Calculations with r2SCAN in the unnamed plane-wave code seek the biaxial strain in the plane normal to [001] at which the shortest interatomic distance of GaCuSe2 (chalcopyrite) equals 2.417 Å, within 0.002 Å. The possible settings are -2.35, 0, +0.67 and +1.06 %. Values between them were not calculated.

The first run, at 0 %, gives 2.408 Å. The last result was too low. In general, stretching a crystal usually moves its atoms apart. This led to +0.67 % as the next setting, with a result of 2.414 Å. A linear estimate from the last two runs puts the target near +1.00 %. The closest setting is +1.06 %, which gives 2.418 Å. This is close enough to the target. The search took three runs in all.